**What biaxial strain in the (0001) plane gives MnFeGe (P6_3/mmc) the volume per atom we want?**

The aim is to find the biaxial strain in the (0001) plane that gives MnFeGe (P6_3/mmc) a volume per atom of 11.451 Å³, within 0.020 Å³. This is worked out with a series of calculations using LDA in VASP. Only -1, -0.5, 0, +0.5 and +1 % are available as settings for the runs.

The search opens at 0 %, with a result of 11.374 Å³.

Physics gives a clear hint here, since stretching a crystal usually gives it more volume. As the value so far is too low, the next step is +0.5 %, which yields 11.458 Å³. This meets the target of 11.451 Å³ within the tolerance, so no further runs are needed. In all, the search took two runs.